Hunting for a particular density among crystals of space group Pmm2

Here the search runs over 12 crystals of space group Pmm2: the aim is a density of 4.75 g/cm³, within 0.20 g/cm³, and each candidate is calculated on its own with PBE in VASP.

What we do know beforehand is the mean atomic mass of every candidate, as follows.

```
candidate,mean atomic mass (u)
In3Cu4Sn,90
Sn2SeS,87
Ir2SiGe,121
ZrHf2GeO8,54
MnCoCuPd,71
MgPbSeS,86
Ag2PdSn,110
KYPt2Sb2,127
RbLuTeSe,117
InAg5Sn2,111
Pd2SiGe,78
Al7GaAs4P4,43
```

For crystals of space group Pmm2, past results indicate that the mean atomic mass and the density tend to rise together. A higher mean atomic mass therefore points to a higher density, which informs the next choice.

The first candidate is Ir2SiGe, with a density of 13.85 g/cm³. To bring the value down, the next choice has a lower mean atomic mass: Al7GaAs4P4, at 43 u, giving 3.19 g/cm³. A linear estimate from the two latest results places the target at about 54 u in mean atomic mass. ZrHf2GeO8, at 54 u, is the closest remaining candidate, giving 8.04 g/cm³. So the search stops short. Taken together with the rule that has guided it, the results so far place the wanted mean atomic mass between 43 u and 54 u, and not one of the candidates left to try lies there. Of everything calculated, Al7GaAs4P4 came nearest, with 3.19 g/cm³.